## The Debye temperature of crystals that contain sodium and the search for a target value

Task: find which of 8 crystals that contain sodium has a Debye temperature of 229.54 K within 5.00 K, calculating the Debye temperature with PET-OMat-S in UPET 0.3.1 for one candidate at a time.

Earlier calculations give the mean nearest-neighbour distance of each candidate:

| candidate | structure | mean nearest-neighbour distance (Å) |
|---|---|---|
| NaLaSbI | P4/mmm | 3.2591 |
| Na4MnNiCl8 | P2/m | 2.5706 |
| Na2BiSbTe4 | C2/m | 3.1597 |
| Na9Pb4 | Cmcm | 3.2590 |
| NaLiCu2Se2 | P4mm | 2.6361 |
| K5NaMnCl8 | Immm | 2.8407 |
| NaTaO3 | cubic perovskite | 2.1546 |
| Na3LiBr2Cl2 | Cmm2 | 2.5771 |

For crystals that contain sodium, earlier results link a larger mean nearest-neighbour distance mostly to a lower Debye temperature. The next candidate is picked accordingly.

NaTaO3 comes first and yields 577.20 K. To come down, the search turns to a larger mean nearest-neighbour distance: Na2BiSbTe4 (mean nearest-neighbour distance 3.1597 Å) yields 168.60 K. Too low, hence K5NaMnCl8, with mean nearest-neighbour distance 2.8407 Å, which is smaller. It gives 222.56 K. Too low. Next is NaLiCu2Se2, whose mean nearest-neighbour distance is smaller (2.6361 Å). Result: 232.89 K. The answer is NaLiCu2Se2, at 232.89 K, found in four runs.